The aim of this part was to find the share of Se replaced by Te at which the Young's modulus of ZnSe (zinc blende) reached 60.93 GPa, within 0.50 GPa. To answer this, calculations were run with PET-OMAD-S in UPET. Because runs were possible at 0, 25, 50, 75 and 100 % only, the search was restricted to this set of settings.

At 75 %, the first calculation gave 62.03 GPa. The value was above the target. Since one run could not show the direction, a second run was made at 25 %, which gave 69.87 GPa. The last step had moved the result away from the target, so the search turned to the other side. The run at 100 % gave 60.78 GPa. This result was close enough to the target of 60.93 GPa, and the search was stopped after three runs. Interpolating between the runs, exactly 60.93 GPa would have been reached at about 97.0 %.